## The biaxial strain in the (0001) plane at which W2TeSe3 (P3m1) reaches a set density

Runs with PET-OMat-S+D3(BJ) in UPET are used to find the biaxial strain in the (0001) plane at which W2TeSe3 (P3m1) reaches a density of 9.55 g/cm³. A deviation of up to 0.03 g/cm³ is accepted. Calculations are available only at -1, 0, +1 and +2 %.

At −1 %, the first run gives 9.78 g/cm³. A result that is too high calls for a change of setting. The change is chosen because stretching a crystal usually lowers its density. 0 % is taken next. It yields 9.63 g/cm³. The straight line through the last two points gives +0.5 %. The nearest possible setting is +1 %. There the value is 9.49 g/cm³. 0 % and +1 % are neighbouring settings. The target of 9.55 g/cm³ lies between their results. Neither result is within the tolerance. The closer one is +1 %, with 9.49 g/cm³. A straight line between the two results reaches the target at about +0.6 %.